This search looks for the biaxial strain in the (11-20) plane giving Ti3CN2 (P-3m1) a density of 5.16 g/cm³, with a tolerance of 0.01 g/cm³. Each run is a PBE calculation in Quantum ESPRESSO. Only 0, +0.5, +1 and +1.5 % are on offer as run settings.

At 0 % the calculation returns 5.20 g/cm³.

Because stretching a crystal usually lowers its density, and the current value is too high, +1 % is the setting to try next. It gives 5.12 g/cm³.

A straight line through the last two runs reaches the target at about +0.50 %. The nearest setting available is +0.5 %, which gives 5.16 g/cm³.

That is near enough to 5.16 g/cm³. Search finished after three runs.

The runs above are tabulated here in the sequence they were done.

```
strain (%)  density (g/cm³)
0                      5.20
1                      5.12
0.5                    5.16
```